Pressure and the lattice parameter a of TiCu (P4/nmm)

We seek the pressure at which TiCu (P4/nmm) has a lattice parameter a of 3.0920 Å, within 0.0030 Å. The answer comes from PBE calculations in VASP 6.6.1. Only the settings 0, 2, 4, 6 and 8 GPa are available for runs.

First, a run at 2 GPa. It gives 3.1070 Å. The current result is too high. Because pressure usually shortens the lattice parameters, the search turned to 6 GPa, which gave 3.0777 Å. The last two runs define a straight line. It meets the target near 4.0 GPa. The nearest setting we can use is 4 GPa, which gives 3.0919 Å. This matches the target within the tolerance, so the search ends after three runs.